**Dependence of the lattice parameter a of BeSe (zinc blende) on share of Se replaced by S**

This section determines the share of Se replaced by S at which the lattice parameter a of BeSe (zinc blende) equals 4.9132 Å to within 0.0100 Å, using PET-OMAD-S calculations in UPET 0.3.1. Within the present scheme, calculations are possible exclusively at 0, 25, 50, 75 and 100 %.

The initial run is made at 0 % and yields 5.1312 Å.

The search began at an extreme of the available settings. The value obtained there was too high, which leaves only settings on one side. Of these, 50 % is taken next and gives 4.9854 Å.

A linear estimate from the last two runs gives about 75 %. Since 75 % is the nearest available setting, it is used next, yielding 4.9128 Å.

Since this is within the tolerance, the search terminates here, having required three runs.